Question: at which biaxial strain in the (0001) plane does the mean nearest-neighbour distance of Co2Ni2Pt (R-3m) reach 2.4923 Å, within 0.0007 Å? Calculations with PET-OMat-S in UPET are used to find out. Runs can be done only at -0.8, 0, +0.8 and +1.6 %.

The first setting tried is 0 %, which gives 2.4827 Å.

Current value too low. As stretching a crystal usually moves its atoms apart, +1.6 % is the setting to try now. It gives 2.4924 Å.

That is within the tolerance of the target, so the search stops here.

Interpolation between the runs puts exactly 2.4923 Å at about +1.584 %.